## Selecting among crystals of space group R3m by volume per atom

We search 13 crystals of space group R3m for a volume per atom of 25.33 Å³, allowing 0.80 Å³. One candidate at a time is calculated with PBEsol in VASP.

The table below lists the mean atomic mass of every candidate, known beforehand.

\begin{tabular}{lr}
\hline
candidate & mean atomic mass (u) \\
\hline
Zn2Cd2TeSe2S & 84.15 \\
ZnSiP2 & 38.85 \\
ZnSnSb2 & 106.90 \\
ZnPb4Te4Se & 148.36 \\
TiCrNi2Sb2 & 76.79 \\
HfTiN2 & 63.59 \\
Si3C7 & 16.83 \\
GaIn4As3N2 & 78.18 \\
Hf2V2N3 & 71.55 \\
Cd5Te4S & 110.45 \\
Ga2In5SbAs6 & 91.77 \\
MgCd3SeS3 & 67.09 \\
MgCdCo2O4 & 39.82 \\
\hline
\end{tabular}

Earlier results for crystals of space group R3m show that those with a higher mean atomic mass mostly have a larger volume per atom. This guides the choice of the next candidate. Starting with GaIn4As3N2, the volume per atom comes out as 21.83 Å³. The result is too low. With a higher mean atomic mass of 84.15 u, Zn2Cd2TeSe2S is next and gives 25.83 Å³. This crystal is the one sought, and the search ends.